The question is at what share of Sb replaced by As the maximum zone-centre vibration frequency of GaSb (zinc blende) equals 233.7 cm⁻¹, give or take 2.0 cm⁻¹. Each run is a PBE calculation in VASP. Keep in mind that runs are restricted to 0, 25, 50, 75 and 100 %.

The search begins at 50 %, with a result of 229.0 cm⁻¹. That falls short of the target. A second run at 0 % should show the direction, and it gives 209.2 cm⁻¹. Since the last step led away from the target, the next run is at 75 %, on the opposite side. It gives 238.0 cm⁻¹. This search comes up empty. The results for 50 % and 75 %, which are next to each other, bracket 233.7 cm⁻¹, but neither is within the tolerance. 75 % gets closest, at 238.0 cm⁻¹. A straight line between them crosses the target at roughly 63 %.